The task here is to find the strain along [001] under uniaxial stress that brings the volume per atom of TiTaRu2 (P4/mmm) to 14.792 Å³, with a tolerance of 0.002 Å³. The answer comes from calculations with PBEsol using GPAW 26.7.0. Calculations are available only at the following settings: -1, 0, +1 and +2 %.

At 0 %, the first calculation gives 14.798 Å³.
The value so far is too high. Since stretching a crystal usually gives it more volume, the next setting should lie on the side this indicates, so we try -1 %. It gives 14.788 Å³.
The target of 14.792 Å³ lies between the results for -1 % and 0 %, which are neighbouring settings, but neither result is within the tolerance. The closer of the two is -1 %, at 14.788 Å³. A straight line between the two results reaches the target at about -0.6 %.